Using PET-OMAD-S in UPET 0.3.1, we calculated the maximum zone-centre phonon frequency without LO shift for one candidate at a time in order to find which of 12 crystals that contain aluminium reaches 388.2 cm⁻¹ within 20.0 cm⁻¹.

Values of volume per atom for each candidate, taken from earlier calculations, are listed below.

```
candidate	structure	volume per atom (Å³)
AlInAs2N4	P3m1	13.512
InAlN2	P4/mmm	10.698
Ti2AlGa	Pmmm	15.410
Zn3Al2Ge3N8	Cmm2	11.291
YAl2	cubic Laves	19.770
Al3GaSb2As2	R3m	25.930
Al2InAs3	Imm2	24.506
Al2GaIn2As5	R3m	24.959
Al6GaBN8	P-42m	9.946
Al2Ga2Sb3As	R3m	27.370
AlCuSe2	I-42d	21.291
YAl3Ga2N6	P3m1	11.878
```

Earlier data for crystals that contain aluminium suggest that the volume per atom and the maximum zone-centre phonon frequency without LO shift vary in opposite directions: where the volume per atom is larger, the maximum zone-centre phonon frequency without LO shift is mostly lower. The choice of candidates followed this pattern.

For the first candidate, Al2Ga2Sb3As, the calculation gave 346.8 cm⁻¹. Since the value was too low, Al3GaSb2As2 was calculated next, its volume per atom of 25.930 Å³ being smaller. The result was 353.5 cm⁻¹. A straight line through the last two results places the target at a volume per atom of about 18.472 Å³. Of the remaining candidates, YAl2 (19.770 Å³) comes closest, and it gave 383.6 cm⁻¹. As the value lies within the tolerance, this is the crystal sought, found after three runs.